### Which shear strain between [110] and [001] sets the mean nearest-neighbour distance of BeTe (zinc blende) to a given value

For BeTe (zinc blende), I searched for the shear strain between [110] and [001] that gives a mean nearest-neighbour distance of 2.4135 Å within 0.0020 Å, using PBEsol in the unnamed plane-wave code. The setting can only take the values 0, +2.25, +4.5 and +6.75 %.

I began at 0 % and got 2.4269 Å. Result of the first run is too high, and it was taken at the outermost setting. The search therefore continues on the only side left, with +2.25 %, giving 2.4146 Å. That is within the tolerance of the target, so the search stops here after two runs.